## Search among crystals of the NiAs type for a given maximum atomic spin moment

Search among 11 crystals of the NiAs type for a maximum atomic spin moment of 3.095 μB, tolerance 0.080 μB. Each candidate run separately with PBE in FLEUR MaX-R8.1. Note on geometry. Relaxed earlier with PBEsol, a different method.

Below is the density of states near the Fermi level for every candidate, taken from earlier calculations.

```json
[
  {"candidate": "CoAg", "DOS within 0.2 eV of the Fermi level (states/eV per atom)": 1.02},
  {"candidate": "CrTe", "DOS within 0.2 eV of the Fermi level (states/eV per atom)": 0.72},
  {"candidate": "VSe", "DOS within 0.2 eV of the Fermi level (states/eV per atom)": 0.88},
  {"candidate": "FeSe", "DOS within 0.2 eV of the Fermi level (states/eV per atom)": 1.04},
  {"candidate": "CoPt", "DOS within 0.2 eV of the Fermi level (states/eV per atom)": 1.00},
  {"candidate": "FeSb", "DOS within 0.2 eV of the Fermi level (states/eV per atom)": 0.84},
  {"candidate": "CoPd", "DOS within 0.2 eV of the Fermi level (states/eV per atom)": 1.00},
  {"candidate": "FeAs", "DOS within 0.2 eV of the Fermi level (states/eV per atom)": 0.85},
  {"candidate": "CrSe", "DOS within 0.2 eV of the Fermi level (states/eV per atom)": 0.71},
  {"candidate": "CrAs", "DOS within 0.2 eV of the Fermi level (states/eV per atom)": 0.58},
  {"candidate": "FePd", "DOS within 0.2 eV of the Fermi level (states/eV per atom)": 0.75}
]
```

We pick using a trend seen before in crystals of the NiAs type. Those with a higher density of states near the Fermi level mostly have a smaller maximum atomic spin moment. The trend is not assumed beyond crystals of the NiAs type. Began with FeAs, which gives 0.944 μB. This is below the target, so a crystal with a lower density of states near the Fermi level is next: CrSe, with 0.71 states/eV per atom. It gives 3.104 μB. So this crystal meets the target of 3.095 μB. Search finished after two runs.